Finding the pressure that gives Al2BN3 (P3m1) a desired density

At which pressure does the density of Al2BN3 (P3m1) come to 3.29 g/cm³, within 0.01 g/cm³? We settle this by calculations with PET-OMat-S in UPET 0.3.1. Calculations are available only at the following settings: 0, 2, 4, 6 and 8 GPa.

We begin at 2 GPa and obtain 3.26 g/cm³. The value so far is too low. Since pressure raises the density, the next setting to try is 4 GPa, which gives 3.29 g/cm³. With that, the target is met within the tolerance, and the search ends.